## Searching over the biaxial strain in the (010) plane for a target in-plane stress in Si3Sn (Fmm2)

Our question concerns Si3Sn (Fmm2): for which biaxial strain in the (010) plane is its in-plane stress equal to 1.47 GPa, within a tolerance of 0.20 GPa? We answer it by calculation, using SevenNet 0.13.0 with SevenNet-l3i5. The calculations can be carried out only at the following settings: -1.5, -0.75, +0.75 and +1.5 %.

To begin with, we try −1.5 %, and the result is −1.73 GPa. The current value is too low. From physics we expect the following: more stretching needs more tensile stress. Following this, we continue with +0.75 % and obtain 0.80 GPa. The last two runs define a straight line, which crosses the target at approximately +1.35 %. At the nearest available setting, +1.5 %, we obtain 1.54 GPa. This lies within the tolerance, and we stop the search at this point.